# The volume per atom of CdTe (zinc blende) as the share of Cd replaced by Zn is varied

The aim was a volume per atom of 29.3 Å³ for CdTe (zinc blende), within 0.3 Å³, by varying the share of Cd replaced by Zn. Calculations used PBE in GPAW. Only 0, 25, 50, 75 and 100 % are available as settings for the runs.

A first calculation at 75 % yields 30.9 Å³. Since the result is too high, we tried 50 % to see the trend. It gives 32.5 Å³. A straight line through the last two runs reaches the target at about 100 %. The nearest available setting is 100 %, which gives 29.3 Å³. This is within the tolerance, and the search ends.

The following table gives every run, in the order in which it was carried out.

```
share replaced (%)  volume per atom (Å³)
75                                  30.9
50                                  32.5
100                                 29.3
```